**Finding the biaxial strain in the (10-10) plane that gives GaN (wurtzite) the wanted mean nearest-neighbour distance**

What we want is the biaxial strain in the (10-10) plane at which GaN (wurtzite) has a mean nearest-neighbour distance of 1.9524 Å, give or take 0.0005 Å. To find it, we run PBEsol calculations in VASP. Before guessing, remember that the setting can only be 0, +1, +2 and +3 %, because those are the runs we are able to do.

At +3 %, the first calculation comes out at 1.9557 Å.
Here is the reasoning. The value is too high, and stretching a crystal usually moves its atoms apart. Following that, we pick +2 % and get 1.9526 Å.
Here the result is inside the tolerance, and the search is done after two runs.